I want to find which of 14 crystals of space group C2/m has a longitudinal speed of sound of 3.79 km/s, within 0.20 km/s. I calculate the longitudinal speed of sound for one candidate at a time with PET-OMat-S in UPET.

Earlier calculations give the following mean nearest-neighbour distances for the candidates:

| candidate | mean nearest-neighbour distance (Å) |
|---|---|
| Hf2Nb4C3 | 2.212 |
| HfNb3O8 | 2.065 |
| FeRu5Sn6 | 2.678 |
| ZrHf2C2N | 2.305 |
| In2NiAg | 2.685 |
| Ag4TeSe2S3 | 2.664 |
| Hf2TiMoC4 | 2.220 |
| YSc2N3 | 2.290 |
| NbAs2 | 2.646 |
| Co3Ni2 | 2.459 |
| Al3In5P8 | 2.570 |
| CoNi3Pt2 | 2.550 |
| CrWB8 | 1.840 |
| Ir3RuSi8 | 2.462 |

From what I have seen before for crystals of space group C2/m, the longitudinal speed of sound tends to fall as the mean nearest-neighbour distance rises. I pick candidates on that basis.

Candidate 1 is CrWB8. Result: 9.12 km/s. That is too high, so next is a crystal with a larger mean nearest-neighbour distance: In2NiAg, at 2.685 Å. It gives 3.73 km/s. This is within tolerance, so the search ends here after two runs.